I want the biaxial strain in the (001) plane at which the density of B2SbAs (P-4m2) reaches 5.49 g/cm³, within 0.02 g/cm³. I calculate it with PBE in GPAW. The available settings are -2, -1, 0, +1 and +2 %, and nothing in between.

First run, at 0 %: 5.65 g/cm³.

I need to correct a value that is too high. Given that stretching a crystal usually lowers its density, the setting to try is +1 %. It yields 5.57 g/cm³.

From a straight line through the last two runs: about +2.0 %. Next run at +2 %, the closest I can use. Result: 5.49 g/cm³.

This is close enough to 5.49 g/cm³. The search ends after three runs.